We want the biaxial strain in the (0001) plane at which SiGe3 (R-3m) has a density of 4.450 g/cm³. A deviation of up to 0.007 g/cm³ is acceptable. The calculations use SevenNet-0 in SevenNet 0.13.0. Runs are available only at 0, +1, +2 and +3 %.

The starting point is 0 %. There the value is 4.491 g/cm³. At this point the value is too high. A known fact helps here: stretching a crystal usually lowers its density. It points the search toward +2 %. The value for +2 % is 4.401 g/cm³.

The last two runs define a straight line. That line hits the target at roughly +0.9 %. The run at +1 %, the nearest setting, gives 4.447 g/cm³. This falls within the tolerance. No further runs are needed.